### Screening crystals of space group R3m by mean nearest-neighbour distance

Which of these 12 crystals of space group R3m has a mean nearest-neighbour distance of 2.797 Å, within 0.020 Å? We find out by calculating one candidate after another with PBE+D4 in CP2K.

The mean atomic mass is known for all candidates. Here it is:

\begin{tabular}{lr}
\hline
candidate & mean atomic mass (u) \\
\hline
In2TeC & 92.31 \\
GaSe & 74.35 \\
Al2B2AsN3 & 24.07 \\
Cd5Te4S & 110.45 \\
In2AsP & 83.88 \\
As2Te2S & 87.42 \\
As2Te2Se & 96.80 \\
InSbSe3 & 94.70 \\
Al2AsP & 39.96 \\
BiSbSe3 & 113.53 \\
Al2SbAs & 62.66 \\
Ga2AsP & 61.34 \\
\hline
\end{tabular}

For crystals of space group R3m, earlier results point one way: a higher mean atomic mass mostly comes with a larger mean nearest-neighbour distance. The choice of candidate follows this.

1. The first crystal calculated is Ga2AsP. Result: 2.385 Å.
2. The value falls short. A higher mean atomic mass should help, so InSbSe3, at 94.70 u. It gives 2.777 Å.

So this is the crystal we were looking for.